# Search over biaxial strain in the (0001) plane for a target in-plane stress in ZrMo2O8 (P-3m1)

This search aimed to find the biaxial strain in the (0001) plane that brings the in-plane stress of ZrMo2O8 (P-3m1) to -1.615 GPa, within 0.200 GPa. All runs used PBE+D3(BJ) in GPAW. The possible settings were -1.5, -0.75, +0.75 and +1.5 %, and runs were restricted to these.

The first run, at -0.75 %, gave -0.813 GPa.

Because more stretching needs more tensile stress and the last result was too high, the next setting followed directly: -1.5 %. Its run gave -1.637 GPa.

This was close enough to -1.615 GPa, which ended the search after two runs.